Strain along [001] under uniaxial stress required for a target band gap in MgGeO3 (C2/c)

Task: find the strain along [001] under uniaxial stress at which the band gap of MgGeO3 (C2/c) reaches 2.47 eV, within 0.01 eV. Calculations with PBEsol in GPAW answer this. Runs are possible only at 0, +1.2, +2.4 and +3.6 %.

The first run, at +3.6 %, gives 2.34 eV. The opening run at the end of the available range fell short of the target. With one side excluded, +2.4 % is tried next. It gives 2.39 eV.

The last two runs, joined by a straight line, meet the target at roughly +0.5 %. The next run is at 0 %: 2.48 eV. This is close enough to 2.47 eV. The search is complete.